**Finding the biaxial strain in the (001) plane that gives CsPbI3 (P4/mbm) a target band gap**

Which biaxial strain in the (001) plane brings the band gap of CsPbI3 (P4/mbm) to 1.24 eV, within 0.02 eV? The answer is sought with PBE in GPAW. All structures were taken after a relaxation with PBEsol. Calculations are available only at the following settings: -4.5, -3, -1.5 and 0 %.

The search begins at 0 %, with a result of 1.34 eV. Starting at an extreme setting gave a value above the target. The remaining candidates therefore all lie on one side, and −1.5 % is tried next. The result is 1.23 eV. That falls within the tolerance, which ends the search. It took two runs in total.